We seek, among 10 crystals that contain titanium, a crystal whose electronic permittivity is 4.24 to within 0.10. Each candidate is calculated in turn using PBE in VASP. Earlier calculations give the following values of minimum direct gap for the candidates.

\begin{tabular}{lr}
\hline
candidate & minimum direct gap (eV) \\
\hline
Hf3TiO8 (C2/m) & 2.46 \\
Ti2CO6 (C222) & 3.10 \\
TiCO4 (I4\_1/amd) & 2.17 \\
CaTi2SnO6 (P4/mmm) & 1.73 \\
ZrTiGe2O8 (P2) & 2.69 \\
PbTiO3 (R3m) & 2.51 \\
SrTi2PbO6 (Pmm2) & 2.86 \\
TiSi2O6 (C2) & 4.15 \\
ZrTiO4 (Pc) & 2.88 \\
BaMgTi2O6 (Pmm2) & 3.02 \\
\hline
\end{tabular}

The choice is guided by a trend seen in earlier results for crystals that contain titanium: a larger minimum direct gap mostly comes with a lower electronic permittivity.

The first candidate is Ti2CO6. Its electronic permittivity comes out as 3.76.

This is too low, so a crystal with a smaller minimum direct gap is tried next: SrTi2PbO6, whose minimum direct gap is 2.86 eV. It gives 5.39.

A straight line through the last two results puts the target at a minimum direct gap of about 3.03 eV. Of the remaining candidates, BaMgTi2O6 comes nearest (3.02 eV). It gives 4.29.

The result meets the target of 4.24, so this is the crystal that was looked for.